At which strain along [001] under uniaxial stress does the band gap of AlInP2 (P-4m2) reach 2.185 eV, within 0.005 eV? Calculations with G0W0@PBE in ABINIT 10.8.3 answer this. All structures had been relaxed with PBEsol first. That is a different method from the one used here. Runs are possible only at 0, +0.8, +1.6 and +2.4 %.

Start at 0 %. The result is 2.248 eV. Run one used an end setting and came out too high. That leaves settings on one side only. Next is +1.6 %, which gives 2.186 eV. That is close enough. The search took two runs.